The aim here is to find the biaxial strain in the (001) plane at which Li4Mg (C2/m) has a mean nearest-neighbour distance of 2.933 Å, within 0.005 Å, using rev-vdW-DF2 calculations in CP2K 2026.2. The workflow supports runs at the following settings only: -3, -1.5, 0, +1.5 and +3 %.

A first calculation at 0 % returns 2.904 Å. Because stretching a crystal usually moves its atoms apart and the current value is too low, the workflow selects +3 % as the next setting. It returns 2.951 Å.

Drawing a straight line through the two most recent points suggests about +1.9 %. The closest setting that can be used is +1.5 %, yielding 2.930 Å. This lies within the tolerance, so the search ends.

The table below lists every run described above, in the order in which it was carried out.

<table>
<tr><th>strain (%)</th><th>mean nearest-neighbour distance (Å)</th></tr>
<tr><td>0</td><td>2.904</td></tr>
<tr><td>3</td><td>2.951</td></tr>
<tr><td>1.5</td><td>2.930</td></tr>
</table>